Solution: a crystal among crystals that contain calcium with a set mean nearest-neighbour distance

Problem: find a crystal among 16 crystals that contain calcium with a mean nearest-neighbour distance of 1.92 Å, within 0.04 Å. Method: calculate the mean nearest-neighbour distance with SCAN in VASP, candidate by candidate.

Each candidate's mean atomic mass is already available, as the table shows.

```json
[
  {"candidate": "Sr2CaMoO6 (Fm-3m)", "mean atomic mass (u)": 40.7},
  {"candidate": "Ca2HfTiO6 (P4/mmm)", "mean atomic mass (u)": 40.3},
  {"candidate": "Ca2ScTaO6 (Pmm2)", "mean atomic mass (u)": 40.2},
  {"candidate": "Ca3SiO (Pm-3m)", "mean atomic mass (u)": 32.9},
  {"candidate": "CaNiH3 (cubic perovskite)", "mean atomic mass (u)": 20.4},
  {"candidate": "CaGe2 (I4/mmm)", "mean atomic mass (u)": 61.8},
  {"candidate": "CsCaF3 (cubic perovskite)", "mean atomic mass (u)": 46.0},
  {"candidate": "CsCaCl3 (cubic perovskite)", "mean atomic mass (u)": 55.9},
  {"candidate": "Ca2AsI (P3m1)", "mean atomic mass (u)": 70.5},
  {"candidate": "CaHI (P6_3/mmc)", "mean atomic mass (u)": 56.0},
  {"candidate": "Ca3ZnO (Pm-3m)", "mean atomic mass (u)": 40.3},
  {"candidate": "Ca2TiNbO6 (P4/mmm)", "mean atomic mass (u)": 31.7},
  {"candidate": "CaPd2Ge2 (I4/mmm)", "mean atomic mass (u)": 79.6},
  {"candidate": "CsCaBr3 (cubic perovskite)", "mean atomic mass (u)": 82.5},
  {"candidate": "BaCaZr2O6 (P4/mmm)", "mean atomic mass (u)": 45.6},
  {"candidate": "Ba2CaMoO6 (Fm-3m)", "mean atomic mass (u)": 50.7}
]
```

The choice is guided by earlier results for crystals that contain calcium, in which a higher mean atomic mass mostly comes with a larger mean nearest-neighbour distance. The first candidate is Ca2HfTiO6, with a mean nearest-neighbour distance of 2.11 Å. To bring the value down, we pick a crystal whose mean atomic mass is lower: Ca2TiNbO6, at 31.7 u. The result is 2.10 Å. The value exceeds the target, which points to a crystal with a lower mean atomic mass. CaNiH3 has 20.4 u, and its calculation gives 1.89 Å. This crystal meets the target of 1.92 Å within the tolerance, so it is the one we wanted.